Goal for Ba4Ta2O9 (P6_3/m): find the biaxial strain in the (0001) plane that gives a strain normal to the plane of 2.531 %, to within 0.300 %. Runs are done in VASP at the PBEsol level. Calculations are limited to -2.4, -1.2, +1.2 and +2.4 %.

Starting at +2.4 %, the calculation gives −2.763 %. So far the value is too low. Known from physics: a crystal that is stretched in a plane usually gets thinner across it. Next run uses −1.2 % and gives 1.275 %. Straight-line estimate: −2.3 %. The run at −2.4 %, nearest to it, yields 2.496 %. That is within the tolerance of the target, so the search stops here.